### Search among crystals of space group Pm for a target density

This search covers 12 crystals of space group Pm. It looks for a density of 4.933 g/cm³, within 0.100 g/cm³. Each run is a PET-MAD-S 1.6+D3(BJ) calculation in UPET for a single candidate. The following table gives each candidate with its mean atomic mass, known beforehand.

```
candidate     mean atomic mass (u)
Bi2Sb2Te3Se3                   128
Sb4SeS3I4                       97
WMoSeS3                         76
Bi2SbAsTe5Se                   133
BiSb3Te4Se2                    124
Si3GeSn2N8                      36
Bi2Sb2Te5S                     133
W4Se5S3                        102
W2SeS3                          90
Bi3SbTe3S3                     123
Cd4TeSeS2                       90
ZnCd3SeS3                       72
```

For crystals of space group Pm, earlier results link the mean atomic mass to the density. A higher mean atomic mass mostly means a higher density. Candidates are chosen accordingly.

The first candidate is Bi2Sb2Te3Se3. Its density comes out as 6.926 g/cm³. The last result is too high. A crystal with a lower mean atomic mass is next. This is WMoSeS3, with a mean atomic mass of 76 u. It gives 6.811 g/cm³. The value lies above the target. So the next candidate should have a lower mean atomic mass. Si3GeSn2N8 is chosen, at 36 u. Its result is 4.864 g/cm³. The tolerance is met. This crystal is the result of the search.